**Density of Pb5Te4S (I4/mmm) versus pressure: search for a target value**

The density of Pb5Te4S (I4/mmm) should reach 8.535 g/cm³, within 0.030 g/cm³. The pressure needed for this is found by PBEsol calculations in VASP. Calculations are available only at 0, 1, 2, 3 and 4 GPa.

The run at 0 GPa comes first and gives 8.194 g/cm³. The result so far is too low. The search continues on the side indicated by the fact that pressure raises the density, with 2 GPa giving 8.525 g/cm³. This lies within the tolerance, and the search is complete.